Runs with EAM in LAMMPS were used to locate the biaxial strain in the (0001) plane at which the volume per atom of Co3Cu4Pt (P3m1) equals 12.13 Å³ to within 0.02 Å³. Calculations can only be done at 0, +0.8, +1.6 and +2.4 %.

The first run is at 0 % and gives 11.78 Å³.

So far the value is too low. The next setting follows from the fact that stretching a crystal usually gives it more volume, which points to +1.6 %. Its result is 12.02 Å³.

Linearly, the last two runs point to about +2.33 %. The nearest setting is +2.4 %, and the calculation there gives 12.13 Å³.

This is close enough to 12.13 Å³, and the search ends after three runs.